**Finding the pressure at which AlB7N8 (P-6m2) reaches a target lattice parameter c**

The goal is a lattice parameter c of 27.444 Å for AlB7N8 (P-6m2), within 0.100 Å, by adjusting the pressure. The runs below were done with PBE+D3 in CP2K. The set of settings is fixed at 0, 1, 2 and 3 GPa, and runs outside that set are not possible.

The first calculation is at 2 GPa and yields 25.852 Å.

The value so far is too low. Since pressure usually shortens the lattice parameters, the next setting to try is 0 GPa, which gives 27.493 Å.

This result is close enough to 27.444 Å, and the search ends after two runs.

Interpolated between the calculated points, the setting for exactly 27.444 Å is roughly 0.06 GPa.